Target mean nearest-neighbour distance of AlGaIn2O6 (P-6m2): scan over biaxial strain in the (11-20) plane

The question was at which biaxial strain in the (11-20) plane the mean nearest-neighbour distance of AlGaIn2O6 (P-6m2) would come to 1.927 Å, with a tolerance of 0.002 Å. Calculations with LDA in CP2K 2026.2 were used to answer it. Runs were limited to -2, -1, 0, +1 and +2 %, and the answer was sought among these settings only.

The search began with a run at +1 % and a result of 1.957 Å. The value at that point was too high. Since stretching a crystal usually moves its atoms apart, the next run used 0 %, which gave 1.950 Å. The change was in the right direction but too small, so we went on to -2 % and obtained 1.926 Å. That result was close enough to 1.927 Å, so the search stopped after three runs.